Using r2SCAN in VASP 6.6.1, we searched for the share of S replaced by As at which the lattice parameter c of MgS (wurtzite) came to 6.429 Å, within 0.001 Å. Because runs were possible at 0, 2.78, 4.17 and 6.25 % only, the search was restricted to this set of settings.

At 4.17 %, the first calculation gave 6.422 Å. The value was below the target. Since one run could not show the direction, a second run was made at 0 %, which gave 6.446 Å. A linear estimate based on the last two runs gave about 3.0 %. The run at the nearest available setting, 2.78 %, gave 6.429 Å. This was within the tolerance of the target, so the search ended.